At which pressure does the mean nearest-neighbour distance of Zr2TiVS8 (P-3m1) come to 2.4735 Å, within 0.0010 Å? This was answered with SevenNet-0+D3(BJ) calculations in SevenNet 0.13.0. Runs were possible only at 0, 1, 2 and 4 GPa.

Run 1 was made at 0 GPa and gave 2.4779 Å. The last value came out too high. As pressure usually brings the atoms closer together, the appropriate side was clear, and 1 GPa produced 2.4710 Å. The target, 2.4735 Å, was bracketed by 0 GPa and 1 GPa but not reached within the tolerance by either. Of the two, 1 GPa was closer and gave 2.4710 Å. On a straight line between the results, the target fell at about 0.6 GPa.